Using Quantum ESPRESSO at the PBE level, I search 11 crystals that contain indium for a formation energy of -1.34 eV/atom, with a tolerance of 0.08 eV/atom, calculating one candidate at a time.

The table gives the volume per atom of every candidate, as obtained in earlier calculations.

```
candidate,volume per atom (Å³)
Al4In (I4/mmm),18.68
AlGa2InO6 (R3),10.37
YAlInN3 (Imm2),12.20
Sc4Al2InN7 (R3m),10.85
AlGaIn2P4 (Pmm2),23.51
In2CuSn (P3m1),23.54
Al3InO6 (R3),9.74
In7Sb4P3 (Imm2),31.97
Cs4VInP4 (I222),35.95
In3Ag3Sb2 (Pmm2),26.52
AlInBiAs (Pmm2),31.11
```

For crystals that contain indium, earlier results indicate that the formation energy is mostly higher where the volume per atom is larger. This guides my choice.

I start with AlGa2InO6, whose formation energy comes out as -1.99 eV/atom.

The value lies below the target, so I select Al4In, with a larger volume per atom of 18.68 Å³. I find 0.09 eV/atom.

A straight line through the last two results puts the target at a volume per atom of about 12.97 Å³. Of the remaining candidates, YAlInN3 (12.20 Å³) comes closest and gives -0.70 eV/atom.

Too high. A crystal with a smaller volume per atom comes next, namely Sc4Al2InN7 at 10.85 Å³, which gives -1.31 eV/atom.

I therefore take this crystal as the one I was looking for, since its result meets the target within the tolerance. In total I made four runs.